For CaSiO3 (cubic perovskite), we look for the strain along [001] under uniaxial stress at which the volume per atom equals 8.997 Å³ to within 0.007 Å³. Each run uses r2SCAN in VASP. Runs are possible only at -4.5, -3, -1.5 and 0 %, so the answer is limited to these settings.

At 0 %, the first result is 9.140 Å³. Setting -3 % is tried next and gives 9.039 Å³. The choice follows from the last result being too high, since stretching a crystal usually gives it more volume. The straight line through the last two results meets the target at roughly -4.2 %. Running at the nearest setting, -4.5 %, gives 8.993 Å³. The target is reached at -4.5 %, where the value is 8.993 Å³.

The table below lists all runs described above, in the order in which they were made.

| strain (%) | volume per atom (Å³) |
|---|---|
| 0 | 9.140 |
| -3 | 9.039 |
| -4.5 | 8.993 |